Comparing crystals of three elements against a target maximum zone-centre phonon frequency without LO shift

The question is which of 10 crystals of three elements has a maximum zone-centre phonon frequency without LO shift of 316.76 cm⁻¹, within 20.00 cm⁻¹. To answer it, the maximum zone-centre phonon frequency without LO shift is calculated with MACE-MPA-0+D3(BJ) in MACE, one candidate after the other.

Earlier calculations give the bulk modulus for every candidate, as shown in the table.

<table>
<tr><th>candidate</th><th>bulk modulus (GPa)</th></tr>
<tr><td>Al5Sb2As3 (R3m)</td><td>73.81</td></tr>
<tr><td>VAlO4 (Cmmm)</td><td>207.40</td></tr>
<tr><td>SrCa3O4 (C2/m)</td><td>108.59</td></tr>
<tr><td>MoTeSe (P-6m2)</td><td>48.27</td></tr>
<tr><td>Cd2PbI6 (R3m)</td><td>14.57</td></tr>
<tr><td>Y4S5O (Cm)</td><td>75.19</td></tr>
<tr><td>Mo4SeS7 (Cm)</td><td>81.97</td></tr>
<tr><td>ZnTeO4 (F-43m)</td><td>53.20</td></tr>
<tr><td>ZnSnO3 (C2/m)</td><td>127.50</td></tr>
<tr><td>PtSnS4 (P2/m)</td><td>51.38</td></tr>
</table>

For crystals of three elements, earlier results suggest that the bulk modulus and the maximum zone-centre phonon frequency without LO shift tend to rise together. Candidates with a higher bulk modulus are therefore expected to have a higher maximum zone-centre phonon frequency without LO shift.

For SrCa3O4, the first candidate, the calculated maximum zone-centre phonon frequency without LO shift is 463.63 cm⁻¹.

Too high. A lower bulk modulus should help, so Al5Sb2As3 (73.81 GPa) comes next and yields 361.46 cm⁻¹.

Next comes ZnTeO4, whose bulk modulus of 53.20 GPa is closest to the linear estimate of 58.59 GPa. Its result is 829.80 cm⁻¹.

The rule of thumb did not hold for ZnTeO4, whose result lies further from the target. The bulk modulus alone does not decide the outcome, and the search continues. Since the value is too high, we turn to Cd2PbI6, with a lower bulk modulus of 14.57 GPa. The result is 142.96 cm⁻¹.

Since the value is too low, we turn to PtSnS4, with a higher bulk modulus of 51.38 GPa. The result is 330.33 cm⁻¹.

This crystal is the one that was looked for, and the search ends here.